**Screening crystals that contain tin for a target effective electron mass**

Among 9 crystals that contain tin, a crystal with an effective electron mass of 0.373 mₑ, within 0.020 mₑ, is sought. The candidates are calculated individually with PBEsol in the unnamed code.

Earlier calculations provide the band gap for every candidate, as given in the following table.

| candidate | band gap (eV) |
|---|---|
| BaSn2PbO6 (P4/mmm) | 1.2 |
| TiSiSn2O8 (P3m1) | 3.0 |
| Ti2SnPb3O9 (P4/mmm) | 1.7 |
| BaCaSn2O6 (P4/mmm) | 1.3 |
| Ge3SnSe2S6 (P1) | 1.8 |
| Li2BeSnS4 (I-4) | 2.5 |
| CdSnSe2 (R3m) | 0.5 |
| BeAg2SnS4 (I-4) | 0.8 |
| Mg2GeSnN4 (Pc) | 1.8 |

In earlier results for crystals that contain tin, the band gap and the effective electron mass mostly rise together, so that a larger band gap tends to accompany a larger effective electron mass. This informs the choice of candidate.

Calculation begins with CdSnSe2, which gives 0.138 mₑ. The result is too low, so a crystal with a larger band gap is taken next: BaCaSn2O6, with a band gap of 1.3 eV. It gives 0.194 mₑ. The value lies below the target. Moving to a larger band gap, the next choice is Ge3SnSe2S6 (band gap: 1.8 eV), with the result 0.366 mₑ. Since the value is sufficiently close to the target of 0.373 mₑ, this is the crystal that was being looked for. The search required three runs.